I searched for the pressure at which the maximum zone-centre phonon frequency without LO shift of SiO2 (Pa-3) is 808.4 cm⁻¹, give or take 0.8 cm⁻¹, using PET-OMAD-S in UPET. Runs are possible at 0, 1.5, 3 and 6 GPa and at no setting in between.

The run at 0 GPa came first, with 806.1 cm⁻¹. After the first result came back too low at an end of the range, the search could only go one way. 3 GPa was next in line and returned 814.0 cm⁻¹. Going by a straight line through the last two points, about 0.9 GPa should hit the target. The nearest setting, 1.5 GPa, gave 810.1 cm⁻¹. Neither of the adjacent settings 0 GPa and 1.5 GPa gets within the tolerance, although 808.4 cm⁻¹ lies between what they give. The best of them is 1.5 GPa, with 810.1 cm⁻¹. By linear interpolation the target would be reached at about 0.9 GPa, which is not one of the available settings.